Which of 11 crystals of space group Fd-3m comes to a band gap of 0.623 eV, within 0.100 eV, was determined through successive PBEsol calculations in CP2K 2026.2, one candidate per run.

The mean nearest-neighbour distance of each candidate is known from earlier calculations and is listed in the following table.

| candidate | mean nearest-neighbour distance (Å) |
|---|---|
| La2Ti2O7 | 2.060 |
| SnO2 | 1.931 |
| AgNbO3 | 2.110 |
| KSbP2 | 3.066 |
| LiSbTe2 | 3.016 |
| Y2Ti2O7 | 2.016 |
| Ta2Sn2O7 | 2.073 |
| AgSbO3 | 2.137 |
| NaSbP2 | 3.060 |
| LiPb | 3.224 |
| Ge3N4 | 1.951 |

The choice was guided by earlier results for crystals of space group Fd-3m, in which a larger mean nearest-neighbour distance usually accompanied a smaller band gap. The first candidate is Y2Ti2O7, whose band gap comes out as 2.813 eV. As the value is above the target, KSbP2 is chosen next for its larger mean nearest-neighbour distance of 3.066 Å, and it gives 0.000 eV. Too low a value calls for a smaller mean nearest-neighbour distance, so LiSbTe2, with 3.016 Å, follows and gives 0.688 eV. This crystal is therefore the one that was sought, and the search ended there.